**Progress report: biaxial strain in the (001) plane and the strain normal to the plane of BaZr2PbO6 (P4/mmm)**

The question for BaZr2PbO6 (P4/mmm) is at which biaxial strain in the (001) plane its strain normal to the plane reaches -0.59 %, within 0.06 %. I am answering it with PBE calculations in Quantum ESPRESSO. I can only run calculations at the following settings: -1, -0.5, +0.5 and +1 %.

At +0.5 % I get -0.28 %. The value so far was too high. Since a crystal that is stretched in a plane usually gets thinner across it, I moved to +1 %, on the side this points to, and obtained -0.55 %. This result lies within the tolerance, and I ended the search at this point.